# Matching a chosen electron affinity within films with (110) faces that contain sulfur

Runs with HSE06@PBE in GPAW 26.7.0 are made on 10 films with (110) faces that contain sulfur, one candidate at a time, to find one with an electron affinity of 3.18 eV to within 0.09 eV. The geometries used here come from an earlier relaxation with PBE. From earlier work, the band gap of each candidate is as follows.

<table>
<tr><th>candidate</th><th>crystal structure</th><th>film</th><th>band gap (eV)</th></tr>
<tr><td>HfSnS4(110)</td><td>Imma</td><td>7.8 Å</td><td>1.705</td></tr>
<tr><td>Cd5Te3S2(110)</td><td>–</td><td>12 Å, S at the surface</td><td>1.404</td></tr>
<tr><td>SiS2(110)</td><td>I-42d</td><td>14.0 Å</td><td>3.598</td></tr>
<tr><td>Na2S(110)</td><td>antifluorite</td><td>11.6 Å</td><td>3.078</td></tr>
<tr><td>Cd7Te2S5(110)</td><td>–</td><td>15 Å, Te at the surface</td><td>1.328</td></tr>
<tr><td>NaS2(110)</td><td>I-42d</td><td>10.3 Å</td><td>2.919</td></tr>
<tr><td>AgPS3(110)</td><td>C2/m</td><td>11.3 Å</td><td>2.662</td></tr>
<tr><td>ZnS(110)</td><td>zinc blende</td><td>11.6 Å</td><td>3.407</td></tr>
<tr><td>CaSO4(110)</td><td>F-43m</td><td>9.1 Å</td><td>5.759</td></tr>
<tr><td>Si4SO7(110)</td><td>–</td><td>12 Å, S at the surface</td><td>4.348</td></tr>
</table>

Previous results suggest that, for films with (110) faces that contain sulfur, the electron affinity is mostly smaller where the band gap is larger. Candidates are picked with this in mind.

The calculation for Na2S(110), the first candidate, gives 2.20 eV. That is too low, so a crystal with a smaller band gap is next: HfSnS4(110), whose band gap is 1.705 eV. It gives 5.12 eV. By a linear estimate the target sits at a band gap of about 2.617 eV, so the next candidate is AgPS3(110), with 2.662 eV, the nearest of those left. Result: 3.87 eV. Too high. Moving to a larger band gap, we try NaS2(110) (2.919 eV), which gives 3.22 eV. This is the crystal we were looking for, so the search stops here.